This part asks at which biaxial strain in its plane the film height of Hf2Pt2Se3S5 (single layer) comes to 3.06 Å, with a tolerance of 0.01 Å. To answer this, calculations were run with PET-MAD-S 1.6+D3(BJ) in UPET 0.3.1. Calculations can only be carried out at the following settings: 0, +0.75, +1.5 and +3 %.

At 0 %, the first calculation gives 3.12 Å. Since the first result was too high and it came from the setting at the very end of the range, the search had to move in the only direction left. This led to +1.5 %, which gave 3.06 Å. Since this lies within the tolerance, no further runs are needed.